Which of 11 crystals of space group I4/mmm that contain lead has a shear modulus of 12.60 GPa, to within 0.50 GPa? To answer this, the shear modulus is calculated for individual candidates in turn, using PET-OMat-S in UPET.

The candidates and their formation energy, as obtained in earlier calculations, are listed in the table below.

```
candidate	formation energy (eV/atom)
HgPb4Se5	-0.4471
SnPb4Se5	-0.5393
Cu2Pb	0.2388
Sn2Pb2Te3Se	-0.3682
HgPb2Te2Se	-0.2741
Ca2PbN2	-0.4324
MgPb2Te2Se	-0.5575
SrMnPb2	-0.0546
Pb5Te4S	-0.4130
CaMnPb2	-0.0361
Cu2PbS2	-0.2545
```

Within crystals of space group I4/mmm that contain lead, earlier results show a lower shear modulus for most of those with a higher formation energy. This serves as a guide in choosing among the candidates.

The search begins with Ca2PbN2. Its shear modulus is calculated as 53.99 GPa. The result lies above the target, so CaMnPb2 is taken next because of its higher formation energy of -0.0361 eV/atom. It gives 8.11 GPa. From a straight line through the previous two results, the target should lie at a formation energy of about -0.0749 eV/atom. The nearest remaining crystal, SrMnPb2 at -0.0546 eV/atom, gives 12.92 GPa. This is the crystal in question, and no further candidates are examined.